For ZnAl3GaCdO8 (R3m), the biaxial strain in the (0001) plane is sought that gives a minimum direct gap of 2.85 eV, with a tolerance of 0.01 eV. All runs use LDA in VASP. Geometries were taken from a prior relaxation with PBEsol. Only the settings -1.5, -0.75, 0, +0.75 and +1.5 % are available for the calculations.

First setting: 0 %. Result: 2.88 eV. Too high. To learn which direction lowers it, the next run is at +1.5 %, which gives 2.76 eV. Since the target falls between the values at 0 % and +1.5 %, +0.75 % is chosen next and yields 2.85 eV. With this result inside the tolerance, the search is concluded.